This entry documents a search among 9 crystals of three elements for a maximum zone-centre phonon frequency without LO shift of 253.1 cm⁻¹ (tolerance 7.0 cm⁻¹), evaluating candidates individually with MACE-MPA-0 in MACE. Earlier calculations give the following values of volume per atom for the candidates.

```
candidate          volume per atom (Å³)
InAuSb2 (P3m1)                    32.86
SnCO4 (P4/nbm)                     9.29
CoNiPd (P-6m2)                    12.78
ZrHfB2 (P4/mmm)                   14.58
NbNiMo2 (Heusler)                 15.05
Rb5ICl4 (P4/mmm)                  39.28
TiNi4Si3 (R3)                     11.81
Sc2AgAu (Heusler)                 20.06
Mg7Se6S (Imm2)                    26.57
```

The search draws on a tendency seen in earlier results for crystals of three elements, where those with a larger volume per atom mostly have a lower maximum zone-centre phonon frequency without LO shift. Calculated first, Sc2AgAu has a maximum zone-centre phonon frequency without LO shift of 176.9 cm⁻¹. Too low, so the search moves to a smaller volume per atom. NbNiMo2, with 15.05 Å³, gives 184.1 cm⁻¹. Since the result is below target, TiNi4Si3 is chosen for its smaller volume per atom of 11.81 Å³. It gives 320.5 cm⁻¹. The straight line through the two most recent results reaches the target at a volume per atom of about 13.41 Å³. CoNiPd, whose volume per atom of 12.78 Å³ is nearest, yields 241.9 cm⁻¹. The search ended without a match. Taken together, the results so far and the search rule place the wanted crystal at a volume per atom between 11.81 Å³ and 12.78 Å³, but none of the untried candidates falls in that range. The closest result was that of CoNiPd, at 241.9 cm⁻¹.